### The strain along [100] under uniaxial stress at which NbV2WO8 (P2/m) reaches a chosen uniaxial stress

At which strain along [100] under uniaxial stress does NbV2WO8 (P2/m) have a uniaxial stress of -2.241 GPa, within 0.200 GPa? To find out, we run PBE calculations in VASP at several settings. Calculations are available only at -1.5, -0.75, +0.75 and +1.5 %, so the answer has to be chosen from among these settings.

At -0.75 %, the first run gives a value of -1.103 GPa.
The result up to now is too high. It is known that more stretching needs more tensile stress, so the setting should be changed in that sense, and we therefore try -1.5 %, obtaining -2.172 GPa.
Since this lies within the tolerance of the target value, we stop here, having made two runs in total.